Which of 12 crystals of three elements has a mean nearest-neighbour distance of 2.552 Å, within 0.040 Å? The mean nearest-neighbour distance is calculated with LDA in CP2K, one candidate at a time.

The following table gives the mean atomic mass of each candidate, known before the search.

| candidate | structure | mean atomic mass (u) |
|---|---|---|
| Mg2ZnCl6 | C2/m | 36.3 |
| GaInN2 | Cm | 53.1 |
| Mg3Cu3P4 | P-43m | 38.7 |
| LaSbTe4 | P-6m2 | 128.5 |
| Ti3SiO8 | P-4m2 | 25.0 |
| Si3Ge9Sn4 | P3m1 | 75.8 |
| Si3Ge4Sn | P-43m | 61.7 |
| PbZrO3 | Amm2 | 69.3 |
| Sn3Se2S | Immm | 91.0 |
| Ti2Si3Ge | C2 | 42.1 |
| SiGe2Sn | Pm | 73.0 |
| VGe2Sb | R3m | 79.5 |

Previous results on crystals of three elements indicate that the mean nearest-neighbour distance is mostly larger when the mean atomic mass is higher. This trend directs the search. Run 1: Mg3Cu3P4, with a mean nearest-neighbour distance of 2.389 Å. Too low. A crystal with a higher mean atomic mass is chosen, GaInN2 (53.1 u), and gives 1.991 Å. The result for GaInN2 runs against the expected trend. The mean atomic mass does not fully determine the outcome. Further candidates follow. Since the value is below the target, the search moves to a higher mean atomic mass. Sn3Se2S, at 91.0 u, yields 2.891 Å. Linear estimate from the last two results: a mean atomic mass of about 76.7 u. The closest remaining candidate is Si3Ge9Sn4, at 75.8 u. Result: 2.450 Å. A straight line through the two latest results gives a mean atomic mass of about 79.3 u. VGe2Sb comes nearest with 79.5 u, and its result is 2.548 Å. With this result inside the tolerance, the crystal is identified and the search is complete after five runs.